At which pressure does the lattice parameter c of Al4Ga4AsN7 (Pm) come to 10.9536 Å, within 0.0070 Å? To answer this, PBE calculations are run in VASP at several settings. Only the settings 0, 1.5, 3 and 4.5 GPa can be computed.

The search starts at 0 GPa, where the result is 10.9664 Å. Because pressure usually shortens the lattice parameters, and the value so far is too high, the workflow moves to 1.5 GPa. This run gives 10.9325 Å. The target of 10.9536 Å lies between the results for 0 GPa and 1.5 GPa, which are neighbouring settings, but neither result is within the tolerance. The closest is 0 GPa, with 10.9664 Å. A straight line between the two results reaches the target at about 0.6 GPa.